# Tuning the band gap of Rb2O (antifluorite) by pressure

We seek the pressure that brings the band gap of Rb2O (antifluorite) to 1.656 eV, within 0.010 eV, using PBEsol calculations in Quantum ESPRESSO 7.5. Only the settings 0, 0.5, 1, 1.5 and 2 GPa are available for calculation.

At 1 GPa, the first run gives 1.603 eV. The value is too low. One run does not give the direction, so a second run follows at 2 GPa: 1.700 eV. A straight line through the last two runs reaches the target at about 1.55 GPa. The nearest available setting is 1.5 GPa, which gives 1.653 eV. The target is 1.656 eV, and this result is within the tolerance. Total: three runs.